Using VASP 6.6.1 with PBE, candidates from 14 crystals that contain bromine are calculated one by one until the band gap matches 1.183 eV within 0.200 eV.

The table below lists the formation energy of every candidate, taken from earlier calculations.

```
candidate    structure  formation energy (eV/atom)
K2SnI3Br3         Fmm2                     -1.1024
LaBi2BrO4       P4/mmm                     -1.9914
Sr4H4Br3Cl        I4mm                     -1.4673
Ag2BrF            R-3m                     -0.6646
CrBrCl          P4/nmm                     -0.4215
Mg4PTe2Br         Pmm2                     -0.8260
Cs3Sb2Br9        P-3m1                     -1.3000
NaAgIBr            R3m                     -0.9087
CaHBr         P6_3/mmc                     -1.3055
K3BrCl2          P-6m2                     -1.8921
RbAuBr3           C2/m                     -0.9546
Cs2Rb2PBr         R-3m                     -0.7265
Mg4PBr5          P-62m                     -1.2493
Rb2SnBr3Cl3       Fmm2                     -1.4073
```

Earlier results for crystals that contain bromine show that those with a higher formation energy mostly have a smaller band gap, and this guides the choice.

The first candidate is NaAgIBr, with a band gap of 1.930 eV. That is too high, so the next candidate should have a higher formation energy: Ag2BrF, with -0.6646 eV/atom. It gives 0.000 eV. Next, a linear estimate from the last two results gives a formation energy of about -0.8142 eV/atom, so Mg4PTe2Br (-0.8260 eV/atom) is calculated. It gives 1.299 eV. Here the search ends, since this is the crystal we wanted.